The question here: at what biaxial strain in the (10-10) plane does the strain normal to the plane of YScAl2O6 (P-3m1) reach -1.90 %, within 0.30 %? We answer it with CHGNet 0.3.0 calculations in the chgnet package. Calculations can be done at -2.4, -1.2, +1.2 and +2.4 % and at no other settings.

Our first calculation is at -1.2 %, and it gives 1.49 %. We are too high at the moment. Recall that a crystal that is stretched in a plane usually gets thinner across it. Following that, we try +1.2 % next, which gives -1.38 %. Right direction, too small a step. Going on to +2.4 % gives -2.72 %. The target of -1.90 % lies between the results for +1.2 % and +2.4 %, but neither is within the tolerance. The closest is +1.2 %, with -1.38 %. A straight line between the two results would reach the target at about +1.7 %.

The following table gathers the runs discussed above and keeps the order in which they were run.

```
strain (%),normal strain (%)
-1.2,1.49
1.2,-1.38
2.4,-2.72
```